Target: a lattice parameter a of 3.341 Å for TiTaN2 (P4/mmm), within 0.020 Å. Calculations with SevenNet-0 in SevenNet search over share of N replaced by P. Runs can be made at 0, 25, 50, 75 and 100 % and at no other settings.

Run one: 100 %, with 3.538 Å. The first run used the extreme setting and gave a value that is too high, so only settings on one side remain. The next is 75 %, which gives 3.416 Å. A linear estimate from the last two runs puts the target near 60 %. The closest setting, 50 %, yields 3.339 Å. That is close enough to 3.341 Å, within tolerance, so no further run is made.